### Search over number of layers for the minimum direct gap of In2SeS (P3m1)

The question was at which number of layers the minimum direct gap of In2SeS (P3m1) reached 2.5 eV, within 0.1 eV. It was answered with HSE06@PBE calculations in GPAW. Structural relaxation had been done beforehand with PBE+D3(BJ). Runs were available for 1, 2, 3 and 4 layers, and only for these.

The run at 3 layers came first and yielded 1.6 eV.

The value was below the target. With one run only the direction was unknown, so 1 layer was tried next, giving 2.5 eV.

This lay close enough to 2.5 eV, and the search was ended after two runs.